The target is a density of 7.537 g/cm³ for Ba2ZrTaO6 (P4/mmm), with a tolerance of 0.020 g/cm³. Runs with PBE+rVV10L in VASP 6.6.1 are made at different values of the pressure until it is met. Calculations are available only at 0, 2.5, 5 and 7.5 GPa.

Starting at 0 GPa, the calculation returns 7.418 g/cm³. The value so far is too low. It is known that pressure raises the density. The next run therefore uses 5 GPa, which gives 7.629 g/cm³. A linear estimate based on the two most recent runs gives about 2.8 GPa. The nearest setting available is 2.5 GPa, and the result there is 7.527 g/cm³. The target is reached at 2.5 GPa, where the value is 7.527 g/cm³. Altogether three runs were made.